Picking one of the films with (010) faces by its surface energy

The goal is a surface energy of 2.221 J/m², within 0.100 J/m², among 13 films with (010) faces. The candidates are calculated one by one with PBEsol in VASP.

For each candidate, the mean nearest-neighbour distance is known from earlier work, and the table below summarises it.

| candidate | crystal structure | film | mean nearest-neighbour distance (Å) |
|---|---|---|---|
| ZrHf3CN(010) | Amm2 | 15.1 Å | 2.219 |
| AgAuPt2(010) | C2/m | 5.6 Å | 2.699 |
| SrCl2(010) | Pnnm | 6.6 Å | 2.797 |
| YSc2AlN4(010) | Cm | 4.7 Å | 2.044 |
| Bi3SbTe5Se(010) | Cm | 6.5 Å | 2.837 |
| Ca2ZrSnS6(010) | P2_1/c | 7.0 Å | 2.469 |
| YSc2N3(010) | Immm | 6.9 Å | 2.240 |
| BaSbBr(010) | Fdd2 | 7.7 Å | 2.980 |
| Ta2VC3(010) | C2/c | 4.6 Å | 2.082 |
| Al3CoNi(010) | Imm2 | 7.3 Å | 2.406 |
| Ta2SeC(010) | Imm2 | 9.7 Å | 2.292 |
| Nb2SnS(010) | Imm2 | 5.3 Å | 2.567 |
| TiAl3CuPt(010) | Amm2 | 7.4 Å | 2.576 |

The choice is guided by a pattern seen in earlier results for films with (010) faces: a larger mean nearest-neighbour distance mostly comes with a lower surface energy.

The search begins with Bi3SbTe5Se(010), at 0.411 J/m².

Below target. A candidate with a smaller mean nearest-neighbour distance is taken: YSc2N3(010), mean nearest-neighbour distance = 2.240 Å, giving 1.216 J/m².

Below target. The next choice is YSc2AlN4(010), with a smaller mean nearest-neighbour distance of 2.044 Å. Its result is 2.882 J/m².

Drawing a straight line through the two latest results suggests a mean nearest-neighbour distance of roughly 2.122 Å. The closest remaining crystal is Ta2VC3(010), at 2.082 Å, which yields 3.480 J/m².

Contrary to the rule of thumb, Ta2VC3(010) takes us further from the target, which shows that the mean nearest-neighbour distance alone does not decide the outcome. We carry on from here. Because the result is too high, we choose ZrHf3CN(010) next, whose mean nearest-neighbour distance of 2.219 Å is larger. Its value is 2.284 J/m².

That matches the target of 2.221 J/m² closely enough, and this crystal is the one the search was after.